The task is to find the pressure that brings the lattice parameter c of ReWO6 (P4/mmm) to 3.7576 Å, within 0.0020 Å, using PBEsol in VASP 6.6.1. Our options for the calculation are 0, 3, 6 and 9 GPa. Any answer has to be one of these.

The first run, at 0 GPa, gives 3.7858 Å.
With the value too high, and given that pressure usually shortens the lattice parameters, the next setting to try is 3 GPa. It gives 3.7713 Å.
Drawing a straight line through these two points, the target falls at roughly 5.8 GPa. We go to 6 GPa, the closest setting we can use, and get 3.7574 Å.
Here the result is inside the tolerance, and the search is done after three runs.

To keep track, the table below lists every run in the order we made them.

```
pressure (GPa)	c (Å)
0	3.7858
3	3.7713
6	3.7574
```